The question addressed is at which biaxial strain in its plane the film height of InSe (single layer) reaches 5.173 Å, within 0.010 Å. This is answered by PBE calculations in VASP. The choice of setting is confined to 0, +1.2, +2.4 and +4.8 %, as runs cannot be performed anywhere else.

A first run was made at 0 %, giving 5.380 Å. The first run was made at an end of the available range, and the value obtained was too high. Only settings on one side therefore remain, and +1.2 % is used next. A value of 5.329 Å is obtained.

Drawing a straight line through the last two results gives about +4.9 % for the target. At +4.8 %, the nearest setting available, 5.175 Å was found. The value is accepted, since it falls within the tolerance of the target. The search ends after three runs.